The question here is at which biaxial strain in the (001) plane the volume per atom of La3NbO7 (Cmcm) reaches 15.86 Å³, within 0.03 Å³. We answer it with PBE calculations in GPAW. The available settings are limited to 0, +1, +2 and +3 %.

Starting at 0 %, the result is 15.21 Å³. Our current value is too low, and stretching a crystal usually gives it more volume. The search therefore moves to +1 %, which gives 15.42 Å³. A straight line through the last two runs reaches the target at about +3.1 %. The nearest setting available is +3 %, which gives 15.86 Å³. This is close enough to the target, and no further runs are needed.

The table below lists all the runs described above, in the order in which they were made.

| strain (%) | volume per atom (Å³) |
|---|---|
| 0 | 15.21 |
| 1 | 15.42 |
| 3 | 15.86 |